We vary the pressure for CO2 (Cmce). The goal is an effective hole mass of 2.96 mₑ, within 0.05 mₑ. The calculations use HSE06+D3 in VASP 6.6.1. Only a fixed set of settings is available. These are 0, 2, 4 and 8 GPa.

We start at 2 GPa. The result is 2.41 mₑ. The result is below the target. We do not yet know the direction. A second run at 4 GPa gives 2.17 mₑ.

The result moved away from the target. We therefore try 0 GPa, in the other direction. The result is 2.99 mₑ. At 0 GPa, the result is 2.99 mₑ. This lies within the tolerance. The search ends after three runs. Interpolation gives a finer answer. Exactly 2.96 mₑ would need about 0.10 GPa.